The target is a maximum zone-centre phonon frequency without LO shift of 270.74 cm⁻¹, within 30.00 cm⁻¹, and the candidates are 13 crystals of space group Cm. Calculations with PET-OMat-S in UPET are run for one candidate after another.

The table below lists the volume per atom of each candidate, taken from earlier calculations.

<table>
<tr><th>candidate</th><th>volume per atom (Å³)</th></tr>
<tr><td>Al3Ga2As2N3</td><td>14.98</td></tr>
<tr><td>TaMo2CN2</td><td>10.53</td></tr>
<tr><td>SrSiGe2S5</td><td>22.93</td></tr>
<tr><td>Ga8In2Sb5As5</td><td>28.05</td></tr>
<tr><td>Ge2SnTe2Se</td><td>28.47</td></tr>
<tr><td>TaNb5C5</td><td>12.38</td></tr>
<tr><td>In8SbP7</td><td>27.58</td></tr>
<tr><td>Sc2Ga3BN6</td><td>11.44</td></tr>
<tr><td>Al4TeSe2S</td><td>25.14</td></tr>
<tr><td>Ge2BiSb3Te8</td><td>31.34</td></tr>
<tr><td>MgZn2HgTe4</td><td>32.53</td></tr>
<tr><td>Ti2Nb3CrN6</td><td>10.25</td></tr>
<tr><td>Sc4GaB2N7</td><td>11.68</td></tr>
</table>

For crystals of space group Cm, earlier results indicate that the maximum zone-centre phonon frequency without LO shift is mostly lower where the volume per atom is larger. The search uses this to decide which candidate to try.

The first crystal to be calculated is Sc4GaB2N7, and the result is 1335.06 cm⁻¹. Because the value is too high, the search turns to MgZn2HgTe4, which has a larger volume per atom (32.53 Å³). The calculation gives 262.83 cm⁻¹. This value matches 270.74 cm⁻¹ within the tolerance, so this crystal is the one that was looked for.